# Finding the thickness of a film with (010) faces at which Cd3HgTe4 (Cm) reaches the wanted electron affinity

For Cd3HgTe4 (Cm), the aim is to find the thickness of a film with (010) faces at which the electron affinity becomes 3.924 eV, within 0.030 eV. This was done with PBEsol, using GPAW. Keep in mind that we can run it at 4.6, 6.9, 9.2 and 11.5 Å, and at no other setting.

At 11.5 Å, the first calculation gave 4.052 eV.
Next comes 6.9 Å, with a result of 3.773 eV. The reason for this choice is that the first run, at an end of the available settings, gave a value that was too high, which leaves only one side open.
Since the target falls between the results at 6.9 Å and 11.5 Å, I tried 9.2 Å, which lies between them. The result was 3.929 eV.
That meets the target within the tolerance, so there was no need to go further. In all, the search used three runs.